Using PBEsol in VASP 6.6.1, we calculate the formation energy of 12 crystals that contain titanium one at a time until one lies within 0.100 eV/atom of -1.715 eV/atom.

The mean atomic mass needs no new calculation. Its values for all candidates are:

```
candidate         structure  mean atomic mass (u)
CsTiBr3            P6_3/mmc                  84.1
BaTiS3             P6_3/mmc                  56.3
Ti2MnAl2FePt2         P-4m2                  81.3
SrTi2PbO6             P-6m2                  48.7
Zr3Ti4N7               C2/m                  40.2
Ti2AgPd                Pmm2                  77.5
HfTiSi         half-Heusler                  84.8
KScTi2O6               Pmm2                  27.6
SrTi3Pb2O9             Amm2                  52.6
TiAgGe               I4/mmm                  76.1
LiTiO2                 R-3m                  21.7
TiFe2BiO6                R3                  46.5
```

Earlier results for crystals that contain titanium show that those with a higher mean atomic mass mostly have a higher formation energy. This guides the choice of the next candidate.

Starting with Zr3Ti4N7, we get -1.902 eV/atom.

Since the value is below the target, the next choice is TiFe2BiO6, whose mean atomic mass is higher at 46.5 u. The result is -1.706 eV/atom.

The result matches the target of -1.715 eV/atom, so this is the crystal sought. The search ends after two runs.